# Search over biaxial strain in the (0001) plane for a target volume per atom of SrSn2As2 (R-3m)

This search looks for the biaxial strain in the (0001) plane that gives SrSn2As2 (R-3m) a volume per atom of 26.687 Å³, within 0.050 Å³. All runs use PBEsol in VASP 6.6.1. Calculations can be done for -1.6, -0.8, 0, +0.8 and +1.6 % and for no other settings.

First setting 0 %. The value comes out as 27.127 Å³. Current value: too high. Since stretching a crystal usually gives it more volume, the search moves toward −0.8 %. The run at −0.8 % gives 26.895 Å³.

The last two points on a straight line give about −1.52 % for the target. The run goes to −1.6 %, the nearest option, and gives 26.662 Å³. This is close enough. The search is complete after three runs.